Determination of the biaxial strain in the (001) plane that yields a prescribed density in ScAlGaN3 (I4mm)

The aim is a density of 5.32 g/cm³ for ScAlGaN3 (I4mm), with a tolerance of 0.01 g/cm³. The required biaxial strain in the (001) plane is located by a series of CHGNet 0.3.0+D3(BJ) calculations in the chgnet package. The settings considered here are restricted to -3, -2, -1 and 0 %.

The first run, at −1 %, yields 5.27 g/cm³. It is known that stretching a crystal usually lowers its density. With the current value too low, the calculation was therefore repeated at −3 %, which yielded 5.36 g/cm³. A linear estimate from the last two runs places the target near −2.1 %. The closest setting available is −2 %, and it yields 5.32 g/cm³. With this value, the target of 5.32 g/cm³ is met within the tolerance, so the search was ended after three runs.

The following table gathers every run reported here, in order of execution.

| strain (%) | density (g/cm³) |
|---|---|
| −1 | 5.27 |
| −3 | 5.36 |
| −2 | 5.32 |